Which of 12 crystals that contain cobalt has a longitudinal speed of sound of 4.80 km/s, within 0.03 km/s? We answer this by calculating candidates one by one with EAM in LAMMPS 22 Jul 2025.

For each candidate the mean nearest-neighbour distance is already known from earlier calculations. These values are collected below.

```
candidate           mean nearest-neighbour distance (Å)
FeCo7 (Pmm2)                                       2.50
Co2Ni2Ag (R-3m)                                    2.51
Co3NiCu4 (C2)                                      2.50
Fe3Co2Ni (P-3m1)                                   2.45
Co3NiCu4 (Pm)                                      2.50
Co2PdPt (Pmmm)                                     2.61
Co2NiPd (Cmmm)                                     2.58
CoNiCu (Cm)                                        2.49
Fe8Co4NiPd3 (Pmm2)                                 2.53
Fe2CoNi (Cm)                                       2.51
Fe6Co2NiPt3 (Amm2)                                 2.51
Co2NiPt (Cmmm)                                     2.55
```

In earlier results for crystals that contain cobalt, the mean nearest-neighbour distance and the longitudinal speed of sound mostly move in opposite directions, those with a larger mean nearest-neighbour distance having a lower longitudinal speed of sound. We follow this trend in choosing. We begin with Fe3Co2Ni, which gives 5.44 km/s. Being above the target, this points to a larger mean nearest-neighbour distance, so we try Fe8Co4NiPd3 at 2.53 Å. It yields 4.82 km/s. It matches the target of 4.80 km/s, and the search stops with this crystal.